We want an effective electron mass of 1.79 mₑ for H4SeC7 (Pbca), within 0.06 mₑ. The setting to change is the pressure. All runs are HISS calculations in the unnamed code. Before these calculations, all structures had been relaxed with HSE06+D3. Only a fixed set of settings can be used. These are 0, 1, 2 and 4 GPa.

The first run, at 0 GPa, gives 2.47 mₑ. The first run used the setting at one end of the range, and its result was too high. Only settings on one side remain. The next run uses 1 GPa and gives 1.82 mₑ. It is within the tolerance. So two runs were enough to reach the target.